### Choosing the biaxial strain in the (0001) plane for a wanted mean nearest-neighbour distance of GaIn3Te2Se2 (P3m1)

Target: a mean nearest-neighbour distance of 2.686 Å for GaIn3Te2Se2 (P3m1), within 0.001 Å. The biaxial strain in the (0001) plane is varied in PBE+D3(BJ) runs with the unnamed code. We can run at -3.6, -2.4, -1.2 and 0 % only.

A first run at −3.6 % yields 2.668 Å.
Because stretching a crystal usually moves its atoms apart, a value that is too low points to −2.4 % as the next setting. It gives 2.677 Å.
From the last two runs, a straight line points to about −1.2 %. Running at the nearest setting, −1.2 %, gives 2.687 Å.
With this result inside the tolerance, the search is complete.